This section finds the strain along [100] under uniaxial stress that gives ScInN2 (Pm) a density of 6.300 g/cm³, within 0.010 g/cm³. All runs used PET-OMat-S as implemented in UPET 0.3.1. Only -3, -1.5, 0, +1.5 and +3 % are available as settings for the runs.

A first calculation at 0 % yields 6.346 g/cm³. It is known that stretching a crystal usually lowers its density. The result so far was too high, so the next setting was +1.5 %. This gave 6.298 g/cm³. This lies within the tolerance, which ends the search after two runs.